Among 8 crystals that contain barium, a crystal with an elastic constant C11 of 303 GPa is sought, within a tolerance of 10 GPa. Each candidate is calculated in turn, with LDA in Quantum ESPRESSO 7.5. The formation energy of each candidate is known from earlier calculations and is listed below.

```
candidate         structure  formation energy (eV/atom)
Ba2TaAlO6             Fm-3m                       -3.42
BaHF           half-Heusler                       -2.35
BaNbO3     cubic perovskite                       -3.27
BaSrTi2O6             Fm-3m                       -3.54
BaLiH3     cubic perovskite                       -0.68
BaTaO3     cubic perovskite                       -3.29
BaZrO3     cubic perovskite                       -3.68
Ba2AsCl                R-3m                       -1.80
```

In earlier work on crystals that contain barium, crystals with a higher formation energy have mostly shown a lower elastic constant C11. The next candidate is chosen with this in mind. First, BaLiH3 was calculated, giving 102 GPa. The value lies below the target. The next calculation was for BaHF, which has a lower formation energy (-2.35 eV/atom), and the result was 79 GPa. The rule of thumb did not hold for BaHF, whose result lies further from the target. The formation energy alone is not decisive, so the search proceeds. As the value is too low, the search moved to a lower formation energy, choosing BaZrO3 (-3.68 eV/atom). The calculation gave 350 GPa. A linear estimate from the last two results placed the target at a formation energy of about -3.45 eV/atom. The nearest candidate left was Ba2TaAlO6 (-3.42 eV/atom), which gave 301 GPa. This identifies the crystal in question, and no further candidates were examined.